Effective electron mass across crystals that contain gallium: search for a target value

The goal is an effective electron mass of 0.50 mₑ, with a tolerance of 0.02 mₑ. We go through 10 crystals that contain gallium one at a time and calculate the effective electron mass with r2SCAN+D3(BJ) in VASP 6.6.1.

Earlier calculations provide the following values of the minimum direct gap for the candidates.

```
candidate            minimum direct gap (eV)
GaS (R-3m)                             2.091
Ga6In2Te3Se5 (P3m1)                    0.852
GaIn3Se4 (Pm)                          0.826
GaIn7Te4Se4 (Pm)                       0.492
Al3Ga2As5 (I-4m2)                      1.649
Ga3InSe4 (P3m1)                        1.123
GaB3N4 (C2/m)                          2.261
Ga4Se3S (Cm)                           1.592
GaInTeSe (P-6m2)                       0.721
Mg2Ga2Te2S3 (P-3m1)                    2.334
```

The search draws on earlier results for crystals that contain gallium, which show that a larger minimum direct gap mostly comes with a larger effective electron mass.

The search begins with GaB3N4. Its effective electron mass comes out at 0.69 mₑ. Too high, so we turn to Ga4Se3S, whose minimum direct gap of 1.592 eV is smaller. It gives 0.22 mₑ. A linear estimate from the last two results points to a minimum direct gap near 1.991 eV. The closest remaining candidate is GaS, at 2.091 eV, and it yields 0.51 mₑ. GaS meets the target with 0.51 mₑ, after three runs.